This search goes through 13 point defects in crystals that contain mercury to find one with a change in volume per atom of 1.959 % within 0.200 %. The calculations use r2SCAN in the unnamed code, one crystal at a time. Previous calculations have established the distance to the site's neighbours of each candidate. These values are collected here.

| candidate | crystal structure | defect | mean distance to neighbours (Å) |
|---|---|---|---|
| Cd2Hg2Te3Se | R3m | In-doped, cell of 32 atoms | 2.84 |
| HgTe | zinc blende | 25% I | 3.17 |
| HgZnTe2 | I-42d | Bi-doped, cell of 32 atoms | 2.76 |
| ZnHgSn2Sb4 | I-4 | Fe-doped, cell of 32 atoms | 2.62 |
| Zn3Hg2S5 | R3m | P-doped, cell of 30 atoms | 2.32 |
| MgHgS2 | Cm | Zn-doped, cell of 32 atoms | 2.35 |
| Mg2Zn2Hg3Te7 | Cm | Al-doped, cell of 28 atoms | 2.68 |
| ZnHg2Te3 | C2 | In-doped, cell of 24 atoms | 2.89 |
| GaCuHg2S4 | I-4 | 10% Ag | 2.54 |
| Ag2HgSiS4 | I-42m | Sb-doped, cell of 32 atoms | 2.70 |
| MgCdHg3S5 | Imm2 | 16.7% Ag | 2.52 |
| CdHg2Te2Se | P3m1 | N-doped, cell of 24 atoms | 2.21 |
| HgS | zinc blende | 6.25% Cl | 2.90 |

The choice of candidates is guided by earlier results for point defects in crystals that contain mercury, in which a larger distance to the site's neighbours mostly came with a larger change in volume per atom. The search begins with Bi-doped HgZnTe2. Its calculated change in volume per atom is 0.348 %. The result lies below the target. We therefore move to a larger distance to the site's neighbours and calculate HgS with 6.25% Cl (2.90 Å), which yields 1.912 %. This is the crystal that was looked for, so the search ends here.